## Locating a crystal of specified lattice parameter a among crystals of space group I-4 that contain oxygen

Candidates are drawn from 9 crystals of space group I-4 that contain oxygen, and for each in turn the lattice parameter a is calculated with PBEsol in SIESTA. The aim is a value of 4.80 Å, within 0.02 Å. The following table gives the known mean atomic mass of every candidate.

| candidate | mean atomic mass (u) |
|---|---|
| AgPbBO4 | 55.70 |
| AgSiBO4 | 30.11 |
| Hf2SiGeO8 | 48.81 |
| LiSnBO4 | 28.64 |
| AgSnBO4 | 43.06 |
| LiGeBO4 | 22.05 |
| BPO4 | 17.63 |
| Zr2SiGeO8 | 34.26 |
| AgGeBO4 | 36.47 |

In earlier results for crystals of space group I-4 that contain oxygen, those with a higher mean atomic mass have mostly shown a larger lattice parameter a. The search makes use of this.

The first candidate is BPO4, with a lattice parameter a of 4.28 Å.

The value lies below the target, so AgGeBO4, whose mean atomic mass of 36.47 u is higher, is calculated next, giving 4.88 Å.

Drawing a straight line through the two latest results gives a mean atomic mass of roughly 33.96 u. Zr2SiGeO8, with 34.26 u, is nearest among those remaining and returns 4.81 Å.

As the value meets the target of 4.80 Å within the tolerance, the search ends with this crystal.